This search finds the share of Se replaced by S that brings the lattice parameter a of ZnSe (wurtzite) to 3.829 Å, with a tolerance of 0.009 Å. All runs were done with Stillinger-Weber in LAMMPS 22 Jul 2025. Only the settings 0, 25, 50, 75 and 100 % can be used here, so any value in between has to be judged from these runs.

At 25 %, the result is 3.964 Å.

Since the value is too high and one run says nothing about direction, we add a run at 50 %, which yields 3.929 Å.

The last step went the right way but not far enough. Going further, to 100 %, gives 3.823 Å.

This is acceptably close to the target of 3.829 Å, so the search is complete.